# Setting the lattice parameter a of Ir (hcp) through the choice of share of Ir replaced by Mn

Calculations with CHGNet 0.3.0 in the chgnet package determine at which share of Ir replaced by Mn the lattice parameter a of Ir (hcp) reaches 2.753 Å within 0.001 Å. The accessible settings are limited to 0, 2.78, 4.17 and 6.25 %.

A first run at 0 % gives 2.766 Å. The first run used an extreme setting and gave a value above the target, so only settings on one side remain. The next is 2.78 %, which gives 2.758 Å.

From a straight line through the last two results, the target lies at about 4.5 %. We run at 4.17 %, the nearest setting available, and obtain 2.755 Å. Continuing in the same direction to 6.25 % gives 2.749 Å, as the last step was not large enough. No setting meets the tolerance. The target 2.753 Å lies between the results for the neighbouring settings 4.17 % and 6.25 %, and neither is close enough. The closest is 4.17 %, with 2.755 Å. Linear interpolation reaches the target at about 4.9 %.

For reference, the complete sequence of runs is tabulated below.

<table>
<tr><th>share replaced (%)</th><th>a (Å)</th></tr>
<tr><td>0</td><td>2.766</td></tr>
<tr><td>2.78</td><td>2.758</td></tr>
<tr><td>4.17</td><td>2.755</td></tr>
<tr><td>6.25</td><td>2.749</td></tr>
</table>